We want to find, among 11 crystals of space group P-3m1, one with a minimum direct gap of 2.26 eV give or take 0.09 eV. Each candidate is calculated in turn using SIESTA 5.4.2 with PBEsol. Each candidate's formation energy is known from previous calculations and is listed below.

| candidate | formation energy (eV/atom) |
|---|---|
| ScGa2InO6 | -2.329 |
| RbAu3Se2 | -0.300 |
| CsAu3Se2 | -0.342 |
| Cs2InCuCl6 | -1.573 |
| Ba2SrO3 | -2.838 |
| Sr2MgS3 | -2.033 |
| BaMg2Sb2 | -0.816 |
| Lu2O3 | -3.659 |
| SrMg2Sb2 | -0.792 |
| Cs2TiF6 | -3.499 |
| KAu3Se2 | -0.274 |

Previous results for crystals of space group P-3m1 show minimum direct gap mostly decreasing as formation energy increases, so the candidates are chosen with that in mind.

To begin, we calculate CsAu3Se2 and obtain 1.81 eV. Since we fell short, the next choice is BaMg2Sb2, with a lower formation energy of -0.816 eV/atom. Its result is 1.52 eV. The rule of thumb did not hold for BaMg2Sb2, whose result moved away from the target. So formation energy alone does not decide it. Since we fell short, the next choice is Cs2InCuCl6, with a lower formation energy of -1.573 eV/atom. Its result is 1.10 eV. This did not go as the rule of thumb suggested: Cs2InCuCl6 took us further from the target, so there is more to it than the formation energy. We need to go up, so we try Ba2SrO3, whose formation energy of -2.838 eV/atom is lower. The calculation gives 2.27 eV. This is the crystal we were looking for, and the search ends here.